For VGe2Sb (R3m), a volume per atom of 19.423 Å³ is targeted, with a tolerance of 0.050 Å³. The biaxial strain in the (0001) plane is varied, and each setting is calculated with PBEsol in VASP 6.6.1. The available runs cover the settings 0, +1.2, +2.4 and +3.6 %. No other setting can be run.

A first calculation is made at +2.4 %. It yields 19.747 Å³. The value obtained so far was too high. It is known that stretching a crystal usually gives it more volume. The next run therefore used +1.2 %, on the side this points to. It gave 19.437 Å³. The target was 19.423 Å³, and this result lies within the tolerance. The search therefore ends.